**Pressure required for a specified mean nearest-neighbour distance in GaCuO2 (P3m1)**

The task is to determine the pressure that brings the mean nearest-neighbour distance of GaCuO2 (P3m1) to 1.918 Å within 0.001 Å. All runs use PBE in CP2K. The set of permitted settings is 0, 2, 4 and 6 GPa. Runs outside this set are not possible.

The search starts at 0 GPa, which gives 1.934 Å. The current value is too high. Since pressure usually brings the atoms closer together, the next run uses 2 GPa. It gives 1.925 Å. By a linear estimate, the target lies at about 3.6 GPa. Running at the nearest available setting, 4 GPa, gives 1.917 Å. This is within tolerance of the target, and the search ends.